For Ti2InC (P6_3/mmc), the pressure giving a change in volume per atom of -4.8 %, to within 0.3 %, was sought through a series of calculations with PBEsol in the unnamed code. At no setting other than 3, 6, 9 and 12 GPa was a run possible.

At 6 GPa, the starting point, the result was -3.9 %. The result was too high, and by itself it could not show the direction to take. A run at 12 GPa followed and gave -7.0 %. From the last two runs, a linear estimate placed the target at roughly 7.7 GPa. The nearest setting available was 9 GPa, which gave -5.5 %. No setting met the tolerance. The target of -4.8 % fell between the results for the neighbouring settings 6 GPa and 9 GPa, yet both missed it. 9 GPa came closest, at -5.5 %. Linear interpolation between the two placed the target at about 7.7 GPa.

The table below gives every run described above, in the order of execution.

```
pressure (GPa),change in volume (%)
6,-3.9
12,-7.0
9,-5.5
```